Among 8 crystals that contain gallium, a crystal with an estimated Vickers hardness of 5.2 GPa is sought, within a tolerance of 0.1 GPa. Each candidate is calculated in turn, with LDA in CP2K. The mean nearest-neighbour distance of each candidate is known from earlier calculations and is listed below.

<table>
<tr><th>candidate</th><th>mean nearest-neighbour distance (Å)</th></tr>
<tr><td>Ga3As2P (Imm2)</td><td>2.372</td></tr>
<tr><td>Ga3SbAs2 (I-4m2)</td><td>2.480</td></tr>
<tr><td>GaP (zinc blende)</td><td>2.339</td></tr>
<tr><td>Ga7AsP6 (R3m)</td><td>2.344</td></tr>
<tr><td>GaSb (zinc blende)</td><td>2.622</td></tr>
<tr><td>GaAs (zinc blende)</td><td>2.434</td></tr>
<tr><td>Al2GaSb2As (Imm2)</td><td>2.510</td></tr>
<tr><td>GaN (zinc blende)</td><td>1.939</td></tr>
</table>

Among crystals that contain gallium, a larger mean nearest-neighbour distance has in earlier results mostly gone with a lower estimated Vickers hardness, and the selection is made accordingly.

For GaAs, the first candidate, the calculation gave 6.9 GPa. The value lies above the target. The next calculation was for Al2GaSb2As, which has a larger mean nearest-neighbour distance (2.510 Å), and the result was 5.4 GPa. As the value is too high, the search moved to a larger mean nearest-neighbour distance, choosing GaSb (2.622 Å). The calculation gave 5.2 GPa. The result matches the target of 5.2 GPa, so this is the crystal that was looked for. The search took three runs.